Problem: for AlN (rock salt), which biaxial strain in the (111) plane brings the in-plane stress to -15.797 GPa within 1.000 GPa? Each trial is a MACE-MPA-0 calculation in MACE. Runs are possible only at -2, -1, +1 and +2 %.

A first run at +1 % yields 6.401 GPa. So far the result is too high, and more stretching needs more tensile stress. This points to -1 %, which gives -7.260 GPa. A linear estimate gives about -2.2 %. The nearest setting that can be run is -2 %. It gives -15.315 GPa. The result meets the target -15.797 GPa within the tolerance, so no further run is needed.